For GaN (zinc blende), the biaxial strain in the (001) plane is to be found at which the minimum direct gap equals 1.581 eV to within 0.009 eV. The question is answered by calculations with LDA, using FLEUR. The crystal structures had been relaxed with PBE before these calculations. No settings other than -0.75, 0, +0.75 and +1.5 % were considered in the calculations.

At 0 %, the first run yields 1.555 eV. The value is too low. Since one run does not show which way to go, a second run is made at -0.75 %. It gives 1.578 eV. The deviation from the target is within the tolerance. The search was therefore closed.